Which of 11 crystals of space group R-3m has a density of 5.55 g/cm³, within 0.30 g/cm³? Candidates are calculated one at a time with SCAN in VASP 6.6.1.

Candidates and their known mean atomic mass:

| candidate | mean atomic mass (u) |
|---|---|
| NaYS2 | 44 |
| Sc2GeTe | 73 |
| CoPt | 127 |
| MgZrN2 | 36 |
| MgTiN2 | 25 |
| CoNi3Si8 | 38 |
| TlPb | 206 |
| CoPt3Si8 | 72 |
| Sc2GeSe | 60 |
| InBiTe2 | 145 |
| MgHfN2 | 58 |

Among crystals of space group R-3m, earlier results show that a higher mean atomic mass mostly goes with a higher density. This guides the choice of candidates.

The first candidate is NaYS2, with a density of 3.26 g/cm³. This is too low, so the next candidate has a higher mean atomic mass: Sc2GeTe, with 73 u. It gives 5.17 g/cm³. To raise the result, CoPt is tried, with a higher mean atomic mass of 127 u. It gives 16.26 g/cm³. The search ended without a match. Based on the results so far and the search rule, the wanted crystal should have a mean atomic mass between 73 u and 127 u, but no untried candidate falls in that range. The closest result was that of Sc2GeTe, at 5.17 g/cm³.